The aim is to identify, among 14 crystals that contain germanium, a crystal with an elastic constant C13 of 59.63 GPa within 5.00 GPa, calculating the elastic constant C13 of one candidate after another with LDA in the unnamed plane-wave code.

Values of the volume per atom from earlier calculations are available for all candidates and are shown below.

```
candidate           volume per atom (Å³)
YNbSiGeO8 (I-4m2)                 11.144
Mn3Ge2Sn (P6/mmm)                 14.861
GeTe (R3m)                        25.527
YNbSiGeS8 (I-4m2)                 20.970
LaNbSiGeO8 (I-4m2)                11.873
Ag2GePbO4 (P-3m1)                 14.552
MgGeO3 (R-3)                       9.470
LaNbGe2O8 (I-4m2)                 12.333
Li8GeO6 (P6_3cm)                   8.797
Si3GeSnC3 (P3m1)                  13.591
LuNbSiGeO8 (I-4m2)                10.944
Cs2GeI5Br (I4mm)                  36.658
Si11Ge (R3)                       19.848
ScNbSiGeO8 (I-4m2)                10.508
```

The choice is guided by earlier results for crystals that contain germanium, in which the elastic constant C13 mostly falls as the volume per atom rises.

Starting with ScNbSiGeO8, the calculation gives 157.18 GPa.

As the result is too high, the search moves to a larger volume per atom and takes GeTe (25.527 Å³), which comes out at 28.06 GPa.

A straight line through the last two results puts the target at a volume per atom of about 21.855 Å³. Of the candidates left, YNbSiGeS8 comes nearest, at 20.970 Å³, and gives 59.57 GPa.

This meets the target of 59.63 GPa within the tolerance, so this crystal is the match, after three runs.